# Adjustment of biaxial strain in the (010) plane to reach the required strain normal to the plane of WSnO4 (Pnna)

Objective: find the biaxial strain in the (010) plane at which the strain normal to the plane of WSnO4 (Pnna) reaches 0.81 %, within 0.10 %. Method: CHGNet 0.3.0 calculations in the chgnet package. The set of permitted settings is -2.4, -1.2, +1.2 and +2.4 %. Runs outside this set are not possible.

The search starts at +2.4 %, which gives −1.83 %. Status: too low. Because a crystal that is stretched in a plane usually gets thinner across it, the search moves to +1.2 %, which yields −0.67 %. The last two runs, joined by a straight line, give an estimate of about −0.3 %. The next run is at −1.2 %, the nearest setting available, and gives 0.50 %. The result moved toward the target but did not reach it, so the search continues to −2.4 %, which gives 0.78 %. This satisfies the tolerance, so no further runs are needed. Total: four runs.